The search runs over 11 crystals of space group R-3m that contain sulfur. The target Young's modulus is 58.0 GPa, within 1.0 GPa. One candidate at a time gets a PET-OMat-S calculation in UPET.

From earlier calculations, we already know the mean nearest-neighbour distance of each candidate. Here they are.

```
candidate   mean nearest-neighbour distance (Å)
Pb5Se3S2                                 3.0581
Co3PtSnS2                                2.2905
FeNi4S8                                  2.2808
Pb2TeS                                   3.0947
Pb2SeS                                   3.0369
Sn2SeS                                   2.9573
Li4SeS                                   2.4975
MoSn3S8                                  2.5192
Sn5TeSe2S2                               2.9985
Ge2SeS                                   2.7644
NiAuS2                                   2.3027
```

We can lean on earlier results for crystals of space group R-3m that contain sulfur. In those, the Young's modulus is mostly lower where the mean nearest-neighbour distance is larger. So we pick candidates with that in mind. We calculate FeNi4S8 first and get 70.0 GPa. Above target. We go to Li4SeS, with its larger mean nearest-neighbour distance of 2.4975 Å, and get 66.3 GPa. Draw a straight line through the last two results. It puts the target at a mean nearest-neighbour distance of about 2.9836 Å. Of the crystals left, Sn5TeSe2S2 comes nearest, at 2.9985 Å. It gives 57.8 GPa. That result falls inside the tolerance. The search ends here with this crystal, after three runs.